# A crystal with a chosen volume per atom among crystals of space group P3m1

Using PBEsol in VASP, we calculate the volume per atom of 11 crystals of space group P3m1 one after another until one reaches 29.6 Å³ within 0.7 Å³.

We list the known mean atomic mass of all candidates below.

| candidate | mean atomic mass (u) |
|---|---|
| Mg2Cd2SeS3 | 56 |
| TaCr2CN2 | 54 |
| Al2InAsN2 | 45 |
| MnCrTeS | 67 |
| HfSi4C5 | 35 |
| ScAl2In3N6 | 44 |
| Cd8Te3Se5 | 105 |
| Al2In2Sb3P | 85 |
| B3AsP2 | 28 |
| Li4Se3S | 37 |
| In3AsPN | 77 |

The choice follows a trend from earlier results for crystals of space group P3m1: those with a higher mean atomic mass mostly show a larger volume per atom.

The search begins with In3AsPN, which yields 22.7 Å³.

Since the result is too low, the next candidate has a higher mean atomic mass. For Cd8Te3Se5 (105 u), we obtain 30.4 Å³.

To bring the value down, we select Al2In2Sb3P, whose mean atomic mass of 85 u is lower, and obtain 29.5 Å³.

This crystal is the one sought, and the search ends.